### Identifying a crystal of specified Young's modulus among crystals that contain lead

Calculations with PET-OMat-S, performed in UPET for one candidate at a time, are used to find which of 8 crystals that contain lead has a Young's modulus of 243 GPa to within 8 GPa. The table below lists the mean nearest-neighbour distance of the candidates, taken from earlier calculations.

| candidate | mean nearest-neighbour distance (Å) |
|---|---|
| HgPbTe2 (P4/mmm) | 3.19 |
| Ba4Sn3PbS8 (P1) | 2.78 |
| Si3GePbC5 (R3m) | 1.93 |
| CdPb3Te3Se (Pmmm) | 3.12 |
| Si5SnPbC5 (P3) | 2.00 |
| Si10GePb (Cm) | 2.40 |
| Si3Ge2Sn2PbC4 (P1) | 2.07 |
| Si7Pb (Pm) | 2.40 |

Since earlier results for crystals that contain lead show a lower Young's modulus mostly where the mean nearest-neighbour distance is larger, the candidates are chosen with this in view.

1. For CdPb3Te3Se, the first candidate, the Young's modulus comes out as 50 GPa.
2. Since the result is too low, the search moves to a smaller mean nearest-neighbour distance. The candidate Si3Ge2Sn2PbC4, whose mean nearest-neighbour distance is 2.07 Å, gives 98 GPa.
3. This is too low, so a crystal with a smaller mean nearest-neighbour distance is taken next. The choice is Si3GePbC5, with a mean nearest-neighbour distance of 1.93 Å, and it gives 301 GPa.
4. Drawing a straight line through the two most recent results, one expects the target at a mean nearest-neighbour distance of roughly 1.97 Å. Among those left, Si5SnPbC5 (2.00 Å) is nearest, and its result is 247 GPa.

This result matches the target within the tolerance, so the crystal is the one being looked for. The search required four runs.